### Crystals of space group P4mm that contain silicon screened by bulk modulus

Here the question is which of 10 crystals of space group P4mm that contain silicon reaches a bulk modulus of 151 GPa, give or take 5 GPa. The bulk modulus is computed for one candidate at a time, with PET-OMat-S in UPET 0.3.1. From earlier calculations we already know the mean nearest-neighbour distance of every candidate, as the following table shows.

| candidate | mean nearest-neighbour distance (Å) |
|---|---|
| ZrNiSi2 | 2.4404 |
| Hf2V2SiGe | 2.6163 |
| PtIrSiGe | 2.4872 |
| Na2Al2SiPb | 2.8457 |
| FeCoNi2Si8 | 2.3122 |
| Na2Al2SiGe | 2.7752 |
| LaCeCo2Si2 | 2.5530 |
| Na2Al2SiSb | 2.8247 |
| Zr2V2SiGe | 2.6296 |
| CoNi2RuSi8 | 2.3409 |

For crystals of space group P4mm that contain silicon, earlier results suggest that the bulk modulus is mostly lower where the mean nearest-neighbour distance is larger. We use this as a guide.

The first candidate is PtIrSiGe, and its bulk modulus comes out as 183 GPa. Because the last result is too high, the next choice is Hf2V2SiGe, a crystal with a larger mean nearest-neighbour distance (2.6163 Å). It gives 158 GPa. From a straight line through the two most recent results, the target corresponds to a mean nearest-neighbour distance of about 2.6524 Å. The closest remaining crystal is Zr2V2SiGe (2.6296 Å), with a result of 147 GPa. The result is within the tolerance, so this is the crystal we were looking for.